Effective electron mass of crystals that contain lithium: search for a target value

Which of 8 crystals that contain lithium has an effective electron mass of 0.321 mₑ within 0.009 mₑ? Candidates are calculated one after the other with LDA (VWN) in FLEUR. The input structures were relaxed with PBEsol prior to this work. Values of band gap for each candidate, from earlier calculations, are listed below.

```
candidate,structure,band gap (eV)
Li5BrCl4,I4/mmm,5.561
Li3Bi,Fm-3m,0.433
Cs2LiGaCl6,Fm-3m,2.374
Na2Li3F5,I4/mmm,6.713
SrLi4Se2I2,P4/mmm,1.923
LiZnP,half-Heusler,1.153
LiBeP,P4/nmm,1.070
BaLiAs,P-6m2,0.495
```

Among crystals that contain lithium, a larger band gap has mostly been found together with a larger effective electron mass in earlier results. This trend is used to select candidates.

1. Starting with Cs2LiGaCl6, the result is 0.474 mₑ.
2. The result exceeds the target. The next candidate has a smaller band gap: BaLiAs (0.495 eV), which gives 0.118 mₑ.
3. A straight line through the last two results puts the target at a band gap of about 1.566 eV. Of the remaining candidates, SrLi4Se2I2 comes nearest (1.923 eV), and it gives 0.549 mₑ.
4. Fitting a straight line to the last two points, the target corresponds to a band gap near 1.168 eV. LiZnP, at 1.153 eV, is the nearest candidate left and yields 0.315 mₑ.

This crystal is the one sought, and the search ends.